### Finding a crystal with a given Young's modulus among crystals of space group P3m1 that contain sulfur

For 10 crystals of space group P3m1 that contain sulfur, the aim was to find one with a Young's modulus of 72.14 GPa, within 2.00 GPa. The Young's modulus was obtained one candidate at a time, with PBEsol in the unnamed code.

Listed below is the mean nearest-neighbour distance of each candidate, taken from earlier calculations.

```
candidate   mean nearest-neighbour distance (Å)
AlGaAg2S4                                  2.41
Zn3TeSeS                                   2.43
Hg4SeS3                                    2.56
MgZn3TeS3                                  2.38
Sn2PbSe2S                                  2.94
Zn3Te2S                                    2.47
Hg4TeSe2S                                  2.64
TaMoCS                                     2.29
MgCd3Se2S2                                 2.53
Hg3TeS2                                    2.58
```

The candidates were chosen with the help of earlier results for crystals of space group P3m1 that contain sulfur, in which a larger mean nearest-neighbour distance mostly goes together with a lower Young's modulus. First, AlGaAg2S4 was calculated, with a result of 83.55 GPa. Too high a result was obtained, and the next candidate, Zn3TeSeS, was picked for its larger mean nearest-neighbour distance of 2.43 Å. Its result is 72.63 GPa. This crystal is therefore the one that was looked for, and the search was ended there.